One at a time, 11 crystals that contain tantalum are calculated with PET-MAD-S 1.6 in UPET until one reaches a maximum zone-centre phonon frequency without LO shift of 448.9 cm⁻¹, within 10.0 cm⁻¹. From earlier calculations, the candidates have the following mean nearest-neighbour distances:

```
candidate	structure	mean nearest-neighbour distance (Å)
TaVN2	Pmm2	2.1446
Zr2Ta3C5	I4/mmm	2.2345
HfTa2Nb3C6	Cm	2.2338
HfTi2TaN4	Pmm2	2.1596
Li2TaNbS6	R3	2.3487
Ta2NbWO8	Imm2	1.9925
TaNbB2	P4/mmm	2.3077
Ta2Nb5VN8	P3m1	1.9617
TaAl6Cu	P4/mmm	2.7388
TaNb5P6	Cm	2.5386
HfTa2NbC4	Cm	2.2346
```

In earlier results for crystals that contain tantalum, those with a larger mean nearest-neighbour distance mostly have a lower maximum zone-centre phonon frequency without LO shift. The choice of candidate follows this trend.

For HfTi2TaN4, the first candidate, the maximum zone-centre phonon frequency without LO shift comes out as 695.8 cm⁻¹. Too high, so the search moves to a larger mean nearest-neighbour distance and takes TaNb5P6 (2.5386 Å), which yields 384.1 cm⁻¹. A smaller mean nearest-neighbour distance should raise the result, so Li2TaNbS6 (2.3487 Å) follows and gives 459.7 cm⁻¹. The search ends without a match. The results so far and the rule that guided the search indicate that the wanted crystal should have a mean nearest-neighbour distance between 2.3487 Å and 2.5386 Å, but no untried candidate falls in that range. The closest result was that of Li2TaNbS6, at 459.7 cm⁻¹.